# Dependence of the volume per atom of ZrTi2SnO8 (I-4) on the strain along [001] under uniaxial stress and search for a target value

For ZrTi2SnO8 (I-4), the strain along [001] under uniaxial stress is sought at which a volume per atom of 10.49 Å³ is obtained, with a tolerance of 0.02 Å³. All runs were carried out with PET-OMAD-S+D3(BJ) in UPET. Only the settings -2.4, -1.2, 0, +1.2 and +2.4 % could be sampled in the runs.

The initial run is performed at 0 % and gives 10.41 Å³. It is known that stretching a crystal usually gives it more volume. With the value so far too low, +1.2 % was therefore calculated next, giving 10.49 Å³. This result meets the target within the tolerance. The search was accordingly concluded, two runs having been made in all.